# Biaxial strain in the (10-10) plane as a means of setting the volume per atom of Si3N4 (P6_3/m)

At which biaxial strain in the (10-10) plane does the volume per atom of Si3N4 (P6_3/m) come to 10.57 Å³, within 0.03 Å³? This question is addressed by PET-OMat-S+D3(BJ) calculations performed with UPET 0.3.1. No settings other than -2, -1, 0, +1 and +2 % were included in the calculations.

Starting at 0 %, we obtain 10.44 Å³.

The present value is too low. Because stretching a crystal usually gives it more volume, the appropriate next setting is +2 %, and this yields 10.70 Å³.

The last two runs, joined by a straight line, indicate a setting of about +1.0 %. The nearest available choice is +1 %, returning 10.57 Å³.

As this matches 10.57 Å³ within the tolerance, the procedure is complete after three runs.